### Finding the share of Ca replaced by Mg that gives Ca3P2O8 (R-3m) the desired formation energy

The aim here is to find the share of Ca replaced by Mg at which the formation energy of Ca3P2O8 (R-3m) reaches −2.74 eV/atom within 0.02 eV/atom, using PBEsol calculations in GPAW 26.7.0. Runs are available at 0, 33.3, 66.7 and 100 % and at no other settings, which means the setting in question can only be one of these.

Starting at 0 %, the calculation gives −2.91 eV/atom. The first run sat at one end of the available settings, and its value came out too low. That left settings on one side only, so the search moved to 66.7 %, which gave −2.59 eV/atom. A straight line through the last two runs reaches the target at about 35 %, so the nearest available setting, 33.3 %, is taken next and gives −2.74 eV/atom. Since the value is within the tolerance, the search ends at this run, having used three runs in total.